Which of these 9 crystals that contain aluminium has a longitudinal speed of sound of 6.2 km/s, within 0.1 km/s? I calculate the longitudinal speed of sound one candidate at a time, with PBEsol in the unnamed plane-wave code.

The mean atomic mass is known in advance for all candidates:

| candidate | structure | mean atomic mass (u) |
|---|---|---|
| AlCuAg | half-Heusler | 66.1 |
| AlGa2InO6 | R3 | 37.7 |
| Ti2Al5Ru | P4/mmm | 41.5 |
| NaZn2AlTe4 | I-42m | 86.4 |
| Al2CuRh3 | P4/mmm | 71.0 |
| Y3AlN4 | Pm | 43.7 |
| AlCuPd2 | Pmmm | 75.8 |
| Al2Ga2SnO8 | C2/m | 33.9 |
| Al2GaIn2B3P8 | Pm | 39.6 |

My choice follows earlier results for crystals that contain aluminium, in which the longitudinal speed of sound is mostly lower where the mean atomic mass is higher.

First candidate: NaZn2AlTe4. Result: 3.4 km/s. That is below the target. Next is Y3AlN4, with a lower mean atomic mass of 43.7 u. Result: 6.3 km/s. This crystal fits, which ends the search.